Screening crystals that contain germanium for a target minimum direct gap

To find which of 10 crystals that contain germanium has a minimum direct gap of 1.330 eV within 0.090 eV, candidates are calculated one at a time with HSE06@PBE in GPAW 26.7.0. The calculations start from structures that had already been relaxed with PBEsol. The mean atomic mass of each candidate is already known and is listed below:

| candidate | structure | mean atomic mass (u) |
|---|---|---|
| SiGeSn2O8 | C2 | 38.84 |
| Ge3SnS4 | Cm | 58.10 |
| GeTe | rock salt | 100.11 |
| CaMgGe | half-Heusler | 45.67 |
| CaGeN2 | R-3m | 35.18 |
| Si7Ge4Sn | Cm | 50.49 |
| In2GeSnO6 | R3 | 51.70 |
| ZnGeO2 | Cmc2_1 | 42.50 |
| Pt2GeCO2 | Pc | 84.47 |
| ZnBeGeSnP4 | I-4 | 48.70 |

In earlier results for crystals that contain germanium, mean atomic mass and minimum direct gap have mostly moved in opposite directions, a higher mean atomic mass going with a smaller minimum direct gap. This helps decide which candidate to try.

The calculation for CaGeN2, the first candidate, gives 2.770 eV.

That is too high, so a crystal with a higher mean atomic mass comes next: Ge3SnS4, whose mean atomic mass is 58.10 u. It gives 1.400 eV.

With this result the target is met, and the search among the crystals is complete.